Using UPET with PET-OMat-S, we go through 10 crystals that contain arsenic, one at a time, to find a mean nearest-neighbour distance of 2.43 Å within 0.01 Å.

Below, each candidate is listed with its mean atomic mass, which we already know.

\begin{tabular}{lr}
\hline
candidate & mean atomic mass (u) \\
\hline
Al6AsP5 (Pmm2) & 32.64 \\
Zn3Ga3SbAs2S3 (Cm) & 64.42 \\
AlGaAsP (Pm) & 50.65 \\
B4As2PN (P-42m) & 29.76 \\
In4SbAs3 (Cm) & 100.73 \\
Ga2InSbAs2 (Imm2) & 87.64 \\
Cd2Sn2AsP3 (C2) & 78.76 \\
Ga5Sb2As3 (R3m) & 81.69 \\
AlIn3As2P2 (Amm2) & 72.90 \\
AlBSbAs (Cm) & 58.62 \\
\hline
\end{tabular}

Earlier results for crystals that contain arsenic show that those with a higher mean atomic mass mostly have a larger mean nearest-neighbour distance. We use this to guide the choice.

First up is Ga5Sb2As3. Its mean nearest-neighbour distance is 2.54 Å. Since the result is above the target, we pick a crystal with a lower mean atomic mass, namely Zn3Ga3SbAs2S3 (64.42 u). It gives 2.42 Å. That lies close enough to 2.43 Å, so this is the crystal the search was meant to find.